Suppose we need the effective electron mass of Ga5As2P3 (R3m) to be 0.167 mₑ, within 0.006 mₑ. We find the strain along [1-100] under uniaxial stress that achieves this by calculating with vdW-DF2 in SIESTA at one setting after another. Before these calculations, the structures had been relaxed with another method, PBE. Only a fixed set of settings is available for the runs, namely -4.5, -3, -1.5 and 0 %.

The first run, at 0 %, gives 0.051 mₑ. We started at the edge of the range of settings. That result was too low, which left only the settings on one side as candidates. Of these, -3 % came next, with a result of 0.057 mₑ. We moved in the right direction but stopped short of the target. Going on to -4.5 % gives 0.166 mₑ. The value is within the tolerance, which completes the search after three runs.